Which strain along [0001] under uniaxial stress brings the volume per atom of ZnS (wurtzite) to 20.052 Å³? We accept results within 0.020 Å³. Each run is done with UPET at the PET-OMat-S level. The list of possible settings is fixed: -3, -2, -1 and 0 %. Runs at other settings are not possible.

The first run, at -3 %, gives 19.904 Å³. So far the result is too low. From physics, stretching a crystal usually gives it more volume. The next setting is chosen on the side this points to. -2 % gives 20.008 Å³. Right direction, too short a step. A run at -1 % gives 20.115 Å³. The target of 20.052 Å³ lies between the results for -2 % and -1 %. These two settings are neighbours. Neither result falls within the tolerance. The nearest is -2 %, at 20.008 Å³. A linear estimate puts the matching setting at about -1.6 %.